# Which biaxial strain in the (100) plane gives HfTiN (Cmmm) the wanted density

To find the biaxial strain in the (100) plane that gives HfTiN (Cmmm) a density of 9.935 g/cm³ within 0.020 g/cm³, I ran PBEsol calculations in GPAW. The available settings for runs are -3, -2, -1 and 0 %, and no others.

Run one, at −2 %: 10.068 g/cm³. The value so far is too high. Since stretching a crystal usually lowers its density, the next run was −1 %, which gave 9.922 g/cm³.

That is close enough to 9.935 g/cm³, so no further runs are needed. Exactly 9.935 g/cm³ would correspond to about −1.09 %, by interpolation between the runs.